PBEsol calculations in VASP 6.6.1 are used to find the biaxial strain in the (001) plane at which the strain normal to the plane of HfCo2Si2 (I4/mmm) equals 0.548 % to within 0.100 %. Runs are available at -1.6, -0.8, +0.8 and +1.6 % and at no other settings.

The first run, at +0.8 %, gives −0.648 %. The value obtained so far is too low. Since a crystal that is stretched in a plane usually gets thinner across it, the next run uses −0.8 %, which gives 0.612 %. With this result inside the tolerance, we stop after two runs.